Here we look for a crystal among 11 films that contain zinc with an electron affinity of 3.523 eV, within 0.020 eV, calculating the electron affinity with PBE in GPAW candidate by candidate. Before these calculations, all structures had been relaxed with PBEsol.

For each candidate, the band gap is known from earlier calculations:

| candidate | crystal structure | film | band gap (eV) |
|---|---|---|---|
| ZnSnP2(110) | I-42d | 4.0 Å | 1.2 |
| Zn2AsI(11-20) | P3m1 | 8.3 Å | 1.6 |
| ZnS(10-10) | wurtzite | 6.6 Å | 2.4 |
| Zn3Te2S(10-10) | – | 11 Å, S at the surface | 1.4 |
| ZnBeS2(11-20) | R3m | 9.0 Å | 2.7 |
| LiZnPS4(100) | I-4 | 11.4 Å | 2.7 |
| ZnSe(110) | zinc blende | 11.9 Å | 1.8 |
| Zn3Te2Se(10-10) | – | 11 Å, Se at the surface | 1.6 |
| Zn5Si5C5S3O2(11-20) | – | 8 Å, O at the surface | 0.5 |
| Zn2HgTe2Se(100) | Imm2 | 8.6 Å | 1.2 |
| MgZnS2(11-20) | R3m | 7.8 Å | 2.9 |

As a guide, earlier results show that films that contain zinc with a larger band gap mostly have a smaller electron affinity. First up is Zn3Te2S(10-10), with a result of 3.948 eV. Since the result is above the target, a crystal with a larger band gap comes next. ZnBeS2(11-20), at 2.7 eV, gives 3.478 eV. Since the result is below the target, a crystal with a smaller band gap comes next. ZnS(10-10), at 2.4 eV, gives 3.520 eV. So this is the crystal in question, and the search stops after three runs.